We determine, through calculations with PET-MAD-S 1.6 in UPET 0.3.1, the biaxial strain in its plane at which the film height of TiSnS4 (single layer) equals 2.74 Å within 0.01 Å. Runs were possible at 0, +1.2, +2.4 and +4.8 % and at no other settings, which limits the question to these points.

A first calculation at 0 % gives 2.90 Å. With the first run at a limit of the range and its value too high, the search could move in one direction only. It turned next to +2.4 %, and the result was 2.83 Å. Drawing a straight line through the last two results places the target near +5.5 %. The run at +4.8 %, the nearest possible setting, gives 2.75 Å. That is close enough to the target of 2.74 Å, and the search is complete after three runs.